The goal is a band gap of 1.916 eV, within 0.004 eV, for SiGe3O8 (P2/m), and the setting we vary is the strain along [001] under uniaxial stress. All runs use PBE in Quantum ESPRESSO 7.5. Only the settings -1.6, -0.8, 0, +0.8 and +1.6 % are available for runs, so the search is limited to these.

A first run at 0 % comes out at 1.893 eV. The value is too low, and one run cannot show which direction helps, so we add a run at +1.6 %, giving 1.872 eV.

A straight line through the last two runs reaches the target at about -1.75 %. The nearest available setting is -1.6 %, and it gives 1.953 eV. The target falls between the values at -1.6 % and 0 %. A run at -0.8 %, in between, yields 1.915 eV. This lies within the tolerance of the target, so the search ends here, after four runs.

Here is the full list of runs from this page, kept in the order we ran them.

```
strain (%)  band gap (eV)
0                   1.893
1.6                 1.872
-1.6                1.953
-0.8                1.915
```